# Pressure and the lattice parameter a of Nd2FeCoO6 (P4/mmm)

I wanted to know at which pressure the lattice parameter a of Nd2FeCoO6 (P4/mmm) reaches 3.7335 Å, within 0.0040 Å. I answered this with calculations using PBEsol in VASP. Only the settings 0, 5, 10 and 15 GPa are open to calculation here.

My first run was at 0 GPa, and the result is 3.7666 Å. So far the value is too high. Since pressure usually shortens the lattice parameters, I moved to 10 GPa, which gives 3.7062 Å. A straight line through the two latest runs points to about 5.5 GPa. The nearest available setting is 5 GPa, where I obtained 3.7344 Å. With this result the search is finished, after three runs in total.